For Si (diamond), the Poisson's ratio depends on the share of Si replaced by Ge. Runs with PET-OMAD-S in UPET are used to find where it equals 0.2479, within 0.0002. Only the settings 0, 37.5, 50, 87.5 and 100 % can be computed.

We begin at 37.5 %. The result is 0.2523. With the value above the target, a probe at 50 % follows. It returns 0.2478. With this result the target is met within the tolerance. In total the search took two runs.